## Adjusting biaxial strain in the (001) plane to reach a target band gap for K3SiF7 (P4/mbm)

We sought the biaxial strain in the (001) plane at which the band gap of K3SiF7 (P4/mbm) reaches 7.11 eV, within 0.01 eV, using r2SCAN+rVV10 calculations in VASP 6.6.1. The atomic positions and cell parameters used were those obtained from a previous r2SCAN relaxation. Runs are available at -2.25, -1.5, -0.75 and 0 % and at no other settings.

We began at 0 %, which yields 7.06 eV.

Since the first run was made at an extreme setting and the value obtained was too low, the remaining settings all lie on one side. Of these, -1.5 % is the next, and it gives 7.16 eV.

A straight line through the last two runs reaches the target at about -0.75 %. The nearest available setting is -0.75 %, which gives 7.11 eV.

The search therefore ends at -0.75 %, with 7.11 eV, after three runs.